The goal is a volume per atom of 15.557 Å³ for ZrTiPd2Si4 (Pm), with a tolerance of 0.020 Å³. We vary the biaxial strain in the (100) plane and calculate each case with PET-OMAD-S in UPET 0.3.1. Runs can only be made at -2, -1, 0, +1 and +2 %.

Our first run is at 0 %. It yields 15.377 Å³. Here the result is too low. Since stretching a crystal usually gives it more volume, we can tell where to look rather than guess. The next run uses +1 %, and it yields 15.486 Å³.

From the last two points, a straight line predicts the target at roughly +1.7 %. At +2 %, the nearest available setting, we get 15.562 Å³. We are now within the tolerance, and the search is complete.